## Finding a crystal with a given Young's modulus among crystals that contain gallium

Among 14 crystals that contain gallium, I searched for one whose Young's modulus is 128.0 GPa to within 8.0 GPa. Each candidate was calculated separately with PET-OMAD-S in UPET 0.3.1.

I start from the volume per atom of the candidates, which earlier calculations have already determined. The values are listed below.

| candidate | structure | volume per atom (Å³) |
|---|---|---|
| AlGa4InN6 | P3m1 | 11.885 |
| LiGaCdPt | F-43m | 15.439 |
| GaCd3N | Pm-3m | 18.721 |
| LiGa2Pt | Heusler | 14.081 |
| AlGaSbAs | C2/m | 20.240 |
| Al3GaAs2P2 | Pm | 21.570 |
| GaN | wurtzite | 11.379 |
| GaRu | CsCl type | 13.340 |
| ZnGa2Te4 | I-4 | 29.530 |
| AlGa7Sb8 | P3m1 | 28.575 |
| CaGa2Se4 | I-4 | 25.438 |
| GaP | rock salt | 16.473 |
| GaAgO2 | P6_3/mmc | 11.930 |
| Al2GaIn3As6 | P3m1 | 25.506 |

Earlier results for crystals that contain gallium link the two properties: a larger volume per atom mostly means a lower Young's modulus. I pick the candidate accordingly. I started with GaP and obtained 82.3 GPa. Since the value falls short of the target, I took GaAgO2, whose volume per atom is smaller at 11.930 Å³. The result was 124.0 GPa. This is the crystal the search was meant to find, and no further candidates need checking.